### Locating the pressure at which NaNbSb2O6 (P4mm) attains a required lattice parameter a

Using MACE 0.3.16 with MACE-MPA-0+D3(BJ), we determined which pressure brings the lattice parameter a of NaNbSb2O6 (P4mm) to 3.849 Å, allowing a deviation of 0.002 Å. Runs are available at 0, 1, 2 and 4 GPa and at no other settings.

We began at 4 GPa, which yields 3.831 Å. Because pressure usually shortens the lattice parameters, a result that is too low points towards 2 GPa. The calculation at that setting gives 3.844 Å. A straight line through the last two runs reaches the target at about 1.2 GPa. The nearest available setting is 1 GPa, which gives 3.852 Å. Settings 1 GPa and 2 GPa are adjacent among those available, and the target of 3.849 Å lies between their results, yet neither result falls within the tolerance. The closer of the two is 1 GPa, with 3.852 Å. A linear interpolation between the two results reaches the target at about 1.4 GPa.